The thickness of a film with (10-10) faces at which InSb (wurtzite) reaches a chosen minimum direct gap

The minimum direct gap of InSb (wurtzite) depends on the thickness of a film with (10-10) faces, and the task is to find the setting at which it equals 0.512 eV within 0.050 eV. All calculations use PBE in VASP. Runs can be carried out only at 4.1, 8.1, 12.2 and 16.2 Å, so the answer has to be found among these settings.

Starting at 8.1 Å, the calculation returns 0.736 eV.

The value lies above the target. Since one run alone does not indicate the direction to take, a second calculation is done at 12.2 Å, which gives 0.478 eV.

This is within the tolerance, and the search ends here after two runs.